This search looks for the biaxial strain in the (0001) plane that brings the density of Mg3ZnO4 (R3m) to 4.19 g/cm³. A deviation of up to 0.01 g/cm³ is accepted. All runs use MACE-MPA-0 in MACE 0.3.16. The set of possible settings was limited to -1, 0, +1 and +2 %.

The starting point is 0 %. It gives 4.25 g/cm³. The value obtained so far is too high. Since stretching a crystal usually lowers its density, the search moves to +2 %. This run gives 4.12 g/cm³.

Fitting a straight line to the last two runs points to about +0.9 %. We take +1 % as the nearest option. The result is 4.19 g/cm³. The tolerance is met, and the search stops after three runs.

For reference, every run from this screening is given below. The rows follow the order of execution.

| strain (%) | density (g/cm³) |
|---|---|
| 0 | 4.25 |
| 2 | 4.12 |
| 1 | 4.19 |